For PbTe (NiAs type), the biaxial strain in the (001) plane was sought at which the volume per atom equals 33.8 Å³ to within 0.1 Å³, using UPET with PET-MAD-S 1.6. Only the settings -4.5, -3, -1.5 and 0 % can be used for the runs.

At 0 %, the first calculation yielded 35.5 Å³. Because stretching a crystal usually gives it more volume, a result that is too high indicates on which side the next setting lies. -3 % was therefore run, giving 34.3 Å³. A linear estimate from the last two results places the target near -4.2 %. The closest available setting is -4.5 %, which gave 33.7 Å³. The target of 33.8 Å³ is thereby met within the tolerance, and the search was stopped.